Search over pressure for a given lattice parameter a of AgSbSe2 (P3m1)

For AgSbSe2 (P3m1), we look for the pressure at which the lattice parameter a equals 4.6198 Å within a tolerance of 0.0080 Å. The answer is found by running AM05 calculations in VASP at several settings. Calculations in this data set can be run only at 0, 2, 4 and 6 GPa, and no intermediate settings are available.

At 2 GPa, the starting point, the calculation yields 4.6422 Å. The value so far was too high, and since pressure usually shortens the lattice parameters, the search moved to 6 GPa, which gave 4.5678 Å. From a straight line through the previous two points, the target should lie at about 3.2 GPa. The run at 4 GPa, the closest setting available, returns 4.6019 Å. Although the target of 4.6198 Å lies between the results of 2 GPa and 4 GPa, which are neighbours among the available settings, neither result is within the tolerance, so no setting was found. Of the two, 4 GPa is closer, at 4.6019 Å, and a straight line through both results reaches the target near 3.1 GPa.